## GaAs (zinc blende): locating the biaxial strain in the (001) plane that yields a chosen maximum zone-centre phonon frequency without LO shift

Using PBE in GPAW 26.7.0, runs on GaAs (zinc blende) are made at several values of biaxial strain in the (001) plane until the maximum zone-centre phonon frequency without LO shift comes to 256.8 cm⁻¹, within 0.8 cm⁻¹. No settings other than -2, -1, 0, +1 and +2 % could be computed in this series.

The first run, at +1 %, gave 253.1 cm⁻¹. The value falls short of the target, and one run alone does not indicate the direction. A second run at 0 % gave 257.2 cm⁻¹. The target is thus met within the tolerance, and the search concludes. Exactly 256.8 cm⁻¹ would correspond to approximately +0.10 %, by interpolation between the runs.